Finding the biaxial strain in the (100) plane that gives Mg5HgTe2Se3S (Cm) a target volume per atom

We determine the biaxial strain in the (100) plane at which Mg5HgTe2Se3S (Cm) has a volume per atom of 28.052 Å³. The tolerance is 0.060 Å³. Calculations use PET-MAD-S 1.6 as implemented in UPET 0.3.1. Calculations are available only at -2.4, -1.2, 0, +1.2 and +2.4 %.

The initial setting is -1.2 %. It yields 28.174 Å³. The current result is too high. It is known that stretching a crystal usually gives it more volume. This points to -2.4 %, which yields 27.853 Å³. The search ends without a setting inside the tolerance. The target, 28.052 Å³, falls between the results of the neighbours -2.4 % and -1.2 %. Of these, -1.2 % is closer, at 28.174 Å³. A linear estimate places the target at about -1.7 %.